Using MACE-MPA-0 in MACE 0.3.16, we go through 15 crystals that contain tungsten one by one, looking for an elastic constant C12 of 82.62 GPa within 8.00 GPa.

Earlier calculations give the volume per atom of each candidate, listed below.

```
candidate          volume per atom (Å³)
TaWMoN3 (R3)                     10.326
Mn3Zn4W (P4/mmm)                 14.011
WAs2 (I4/mmm)                    17.821
NbCo6W (P-6m2)                   11.915
WSiO4 (F-43m)                    23.593
CrWMoN3 (P3m1)                    9.553
TaWMo2C4 (P3m1)                  10.598
TaCo3CuW (R3m)                   12.585
TaCo6W (Fm-3m)                   11.916
Hf3W2N5 (R-3m)                   11.151
PtRhW6 (P4/mmm)                  15.604
Al5PtW2 (P4/mmm)                 15.104
TiWSiC (R3m)                     12.868
TaW2 (I4/mmm)                    16.697
Co3Pt2W5 (P4/mmm)                14.066
```

Past results for crystals that contain tungsten point the way: a larger volume per atom has mostly come with a lower elastic constant C12, and the choice follows from that.

The first candidate is PtRhW6, and its elastic constant C12 comes out as 253.94 GPa. The result is too high, so the next volume per atom should be larger. WSiO4 has 23.593 Å³. It gives 84.80 GPa. That matches the target of 82.62 GPa, and the search ends after two runs.